This section determines, by HSE06 calculations in the unnamed code, the pressure that brings the minimum direct gap of In4I2BrCl (Cm) to 1.248 eV with a tolerance of 0.010 eV. Structural relaxation was carried out separately, with PBEsol, before the present calculations were run. Runs may be carried out at 0, 0.5, 1 and 1.5 GPa, and at no other settings.

The search begins at 1.5 GPa, where the value is 1.184 eV. The first run was made at one end of the range of settings, and its value came out too low. Only settings on one side of it therefore remain, so 0.5 GPa was run next, giving 1.336 eV. On a linear estimate from the two most recent runs, the target lies near 1.08 GPa. A run at 1 GPa, the nearest available setting, gives 1.251 eV. This is within tolerance of the target, so the search ends here.